Tuning the volume per atom of ErNiSb (half-Heusler) by share of Er replaced by Y

Calculations with PET-OMat-S, carried out in UPET 0.3.1, are used to find the share of Er replaced by Y that brings the volume per atom of ErNiSb (half-Heusler) to 21.14 Å³, within 0.02 Å³. Runs exist for 0, 50, 75 and 100 % only.

The search begins at 0 %, with a result of 20.92 Å³.

Too low a value at the very first setting, which lies at one end of the range, leaves settings on one side only. Of these, 75 % is tried next and gives 21.27 Å³.

On a straight line through the previous two results the target falls at about 47 %. Running at 50 %, the nearest setting, gives 21.15 Å³.

That result meets the target of 21.14 Å³ within the tolerance, so no further runs are needed.